## The density of La2O3 (P-3m1) as a function of biaxial strain in the (0001) plane

Using PW91 in SIESTA 5.4.2, we looked for the biaxial strain in the (0001) plane at which the density of La2O3 (P-3m1) comes to 6.43 g/cm³, allowing a deviation of 0.01 g/cm³. Calculations are available only at 0, +1, +2 and +3 %, so the answer is limited to these settings.

At 0 %, the starting point, the result is 6.48 g/cm³.

The value so far is too high, and since stretching a crystal usually lowers its density, the next run moved to +1 %, which gave 6.43 g/cm³.

With this the target of 6.43 g/cm³ is met within the tolerance, and the search is complete.